Goal: a longitudinal speed of sound of 6.98 km/s, to within 0.20 km/s. The candidates are 11 crystals that contain titanium. PBE calculations in CP2K are run for one at a time. Earlier calculations give the mean nearest-neighbour distance of each candidate. The table lists them.

| candidate | structure | mean nearest-neighbour distance (Å) |
|---|---|---|
| HfTiCo4Ge4 | Cmmm | 2.428 |
| TiSnPb2O6 | P4/mmm | 2.158 |
| TiAlCoPt | Pmmm | 2.625 |
| TiAl3 | Pmm2 | 2.791 |
| HfTiN2 | P4/mmm | 2.200 |
| Ti3Ag | Cu3Au type | 2.899 |
| TiSi2SnO8 | Immm | 1.850 |
| TiCo | CsCl type | 2.570 |
| TiSi3Ge4 | P-43m | 2.461 |
| MgTiO3 | cubic perovskite | 2.081 |
| TiNbRu2 | P4/mmm | 2.688 |

A rule from earlier results applies to crystals that contain titanium. Those with a larger mean nearest-neighbour distance mostly have a lower longitudinal speed of sound. So the mean nearest-neighbour distance guides the choice. Candidate one is TiNbRu2. Its calculated longitudinal speed of sound is 6.03 km/s. Too low. We move to a smaller mean nearest-neighbour distance and pick TiSi3Ge4 (2.461 Å). The result is 5.10 km/s. TiSi3Ge4 did not follow the trend. Its result lies further from the target. Clearly mean nearest-neighbour distance is only part of the picture. The search goes on. Since the value falls short of the target, the next candidate was chosen with a smaller mean nearest-neighbour distance. This is MgTiO3, at 2.081 Å, and the result was 9.24 km/s. A straight line through the last two results puts the target at a mean nearest-neighbour distance of about 2.288 Å. Of those left, HfTiN2 comes nearest, at 2.200 Å. It gives 7.07 km/s. The result matches 6.98 km/s within the tolerance. The search among the crystals stops here.